Target: a volume per atom of 15.153 Å³ for Pt6Si2Ge (P-62m), within 0.010 Å³. Setting varied: biaxial strain in the (0001) plane. Each run is calculated with PBE in VASP. Only the settings -2, -1, 0, +1 and +2 % are supported for runs.

The search starts at 0 %, where the result is 15.255 Å³. The result is too high, and because stretching a crystal usually gives it more volume, the search moves to -2 %. This run gives 15.158 Å³. That lies within the tolerance, which ends the search.